Finding the share of Se replaced by Te at which NbWSe4 (single layer) reaches a wanted lattice parameter a

For NbWSe4 (single layer), we ask which share of Se replaced by Te gives a lattice parameter a of 3.482 Å, with a tolerance of 0.010 Å, and answer it with PBE runs in CP2K 2026.2. Runs can be performed at 0, 37.5, 50, 75 and 100 %, but not at any intermediate setting.

Our first run is at 100 % and gives 3.640 Å. The first run used an end setting of the range and gave a value that is too high, so only settings on one side remain. We therefore continue with 50 %, which gives 3.524 Å.

A straight line through the last two runs reaches the target at about 32 %. The nearest available setting, 37.5 %, gives 3.486 Å. This is within the tolerance, so the search ends here after three runs.